# Matching a target volume per atom within crystals that contain selenium

This search goes through 12 crystals that contain selenium to find one with a volume per atom of 25.39 Å³, within 0.30 Å³. The volume per atom is calculated for one candidate at a time, using LDA in SIESTA. Here are the candidates with their known mean atomic mass:

```
candidate    structure  mean atomic mass (u)
RbLiSe          P4/nmm                    57
ZnHg3Se2S2          Cm                   111
TiAg4Se4         I-42m                    88
Mo2Te2SeS         P3m1                    93
ReSnSe4          P-6m2                   103
Be5SeS4          I-4m2                    25
SnSe         rock salt                    99
NaLi7Se4         P-43m                    32
ZnAl2Se4           I-4                    62
Ge2Sb4Te7Se         Pm                   115
TiAg4Se2S2        Fmm2                    78
TaPtSe2S2         C2/m                   100
```

Among crystals that contain selenium, a higher mean atomic mass has mostly gone together with a larger volume per atom in earlier results, which helps guide the choice here. The first candidate is ReSnSe4, and its volume per atom comes out as 21.96 Å³. Since that falls short, we go for a higher mean atomic mass. Ge2Sb4Te7Se, with a mean atomic mass of 115 u, gives 29.50 Å³. A linear estimate from the last two results points to a mean atomic mass of roughly 108 u. The closest remaining candidate is ZnHg3Se2S2, at 111 u, which gives 25.27 Å³. The result falls inside the tolerance, so this crystal is the one we were after.